This section seeks, among 12 crystals that contain silicon, one whose formation energy is -2.76 eV/atom within 0.10 eV/atom. Each candidate is calculated in turn with SevenNet-0 in SevenNet.

From earlier calculations, the mean nearest-neighbour distance is available for every candidate. These values appear in the table that follows.

```
candidate   structure  mean nearest-neighbour distance (Å)
MgCdSi          I-4m2                               2.7548
V3Cr3Si2          R32                               2.3675
Fe13Si3         Pm-3m                               2.4415
Ni3PdSiGe3         Pm                               2.3759
Hf5AlSiC3         R3m                               2.3974
ZrTi2SiO8         P-1                               1.8806
ScInSi2O7          C2                               1.7281
WMoSiN           Pmm2                               2.2930
CoNiRu2Si8       R-3m                               2.3495
ErMnCoSi2       I-4m2                               2.4531
CaLi2SiO4       I-42m                               1.8295
VMoSi4           C2/m                               2.5777
```

Within crystals that contain silicon, earlier results show that the formation energy is mostly higher where the mean nearest-neighbour distance is larger. This tendency guides the selection. The first candidate is WMoSiN, with a formation energy of -0.28 eV/atom. Too high a result points to a smaller mean nearest-neighbour distance, and ScInSi2O7, at 1.7281 Å, is calculated next, yielding -2.74 eV/atom. Here the tolerance is met, and this crystal is the one that was looked for.